I have 13 gallium-doped crystals to choose from, and I want one with a substitution energy of 0.497 eV within 0.090 eV. I compute the substitution energy for one candidate at a time, with SevenNet-0 in SevenNet.

Earlier calculations already provide the change in volume per atom of each candidate. I list these values here.

| candidate | crystal structure | defect | change in volume (%) |
|---|---|---|---|
| CaCdC2O6 | R-3 | Ga-doped, cell of 40 atoms | 3.409 |
| SiGe4C | P3m1 | Ga-doped, cell of 24 atoms | −0.037 |
| Al3NiPt | P3m1 | Ga-doped, cell of 30 atoms | 2.488 |
| Si7Ge | P-43m | Ga-doped, cell of 32 atoms | 0.184 |
| RuSi | CsCl type | Ga-doped, cell of 32 atoms | 0.486 |
| SiGe | zinc blende | Ga-doped, cell of 32 atoms | 0.385 |
| Si3Ge3N8 | Cc | Ga-doped, cell of 28 atoms | 1.116 |
| Ca2Mg3Si | R-3m | Ga-doped, cell of 24 atoms | 0.832 |
| Co2NiSi6 | P-3m1 | Ga-doped, cell of 36 atoms | 0.341 |
| ZrCuSi2 | P4/nmm | Ga-doped, cell of 32 atoms | 0.527 |
| Fe4CoNi2Pt | P4/mmm | Ga-doped, cell of 32 atoms | 0.658 |
| Al2O3 | R-3c | Ga-doped, cell of 40 atoms | 0.870 |
| TiTaAl6 | P4/mmm | Ga-doped, cell of 32 atoms | −0.004 |

For gallium-doped crystals, the substitution energy is mostly higher where the change in volume per atom is larger, according to earlier results. This guided my choice.

Starting with Ga-doped SiGe, I get −0.050 eV for the substitution energy. Since the result is too low, I moved to Ga-doped Al2O3, whose change in volume per atom is larger at 0.870 %. The result is 3.024 eV. From a linear estimate over the last two runs, the change in volume per atom should be about 0.471 %. The closest remaining candidate is Ga-doped RuSi at 0.486 %, which gives 0.197 eV. Drawing a straight line through the two latest results suggests a change in volume per atom of roughly 0.527 %. The closest remaining crystal is Ga-doped ZrCuSi2, at 0.527 %, which yields 0.477 eV. I therefore ended the search here, since this is the crystal I set out to find.